Using PBEsol in VASP, we look for the biaxial strain in its plane at which NbWSe2S2 (single layer) has a density of states near the Fermi level of 0.486 states/eV per atom, give or take 0.005 states/eV per atom. Calculations are only available at the following settings: -1.5, -0.75, 0, +0.75 and +1.5 %.

We start at 0 %, which gives 0.528 states/eV per atom. This is above the target, and one point is not enough to show which way to move. A second run at -0.75 % gives 0.556 states/eV per atom. We moved away from the target with that step, so we turn around and try +0.75 %. The result there is 0.506 states/eV per atom. A linear estimate based on the last two runs gives about +1.35 %. The closest available choice is +1.5 %, which yields 0.489 states/eV per atom. This is close enough to the target of 0.486 states/eV per atom, and the search ends after four runs.